# Looking through crystals of four elements for the required minimum direct gap

Among 10 crystals of four elements, I am looking for one with a minimum direct gap of 4.0 eV, within 0.1 eV. I calculate the minimum direct gap one candidate at a time with revPBE in FLEUR. Before these calculations, the structures had been relaxed with PBE. For every candidate I already have the mean atomic mass, given in this table.

| candidate | structure | mean atomic mass (u) |
|---|---|---|
| AlGaSbAs | Pmm2 | 73.35 |
| LuYAl2O6 | P-3m1 | 41.38 |
| BaSrTi2O6 | Fm-3m | 41.67 |
| Li6BrClO2 | P4/mmm | 18.90 |
| SrLuCuS3 | Cmcm | 70.39 |
| TaInSn2O6 | P4/mmm | 62.92 |
| TaAlSn2O6 | P4/mmm | 54.13 |
| SrAgOF | P4/nmm | 57.62 |
| TaPb2BiO6 | Fm-3m | 90.03 |
| Ba2HfTiO6 | P4/mmm | 59.70 |

Among crystals of four elements, earlier results show that a higher mean atomic mass mostly goes with a smaller minimum direct gap. I let this guide which candidate to try. First I calculated TaInSn2O6, and the minimum direct gap is 1.8 eV. Since the result is too low, I moved to BaSrTi2O6, whose mean atomic mass is lower at 41.67 u. The result is 1.8 eV. The value is below the target. I therefore chose Li6BrClO2, with its lower mean atomic mass of 18.90 u, and got 4.7 eV. The value is above the target. I therefore chose LuYAl2O6, with its higher mean atomic mass of 41.38 u, and got 4.0 eV. This is the crystal I was looking for, so the search ends after four runs.